### Zr3GeO8 (I-42m): finding the biaxial strain in the (001) plane that gives a chosen volume per atom

Which biaxial strain in the (001) plane brings the volume per atom of Zr3GeO8 (I-42m) to 11.002 Å³, within 0.020 Å³? Calculations with PBEsol, carried out in VASP, settle this. Only the settings 0, +0.8, +1.6 and +2.4 % can be computed.

A first calculation at +2.4 % gives 11.230 Å³. At this stage the value is too high. Because stretching a crystal usually gives it more volume, the search moves to +1.6 %. The result is 11.109 Å³. A straight line through the last two runs reaches the target at about +0.89 %. The nearest available setting is +0.8 %, and it gives 10.991 Å³. With this result the target is met within the tolerance. In total the search took three runs.

The complete sequence of runs is given in the table that follows. Each row corresponds to one run, in chronological order.

| strain (%) | volume per atom (Å³) |
|---|---|
| 2.4 | 11.230 |
| 1.6 | 11.109 |
| 0.8 | 10.991 |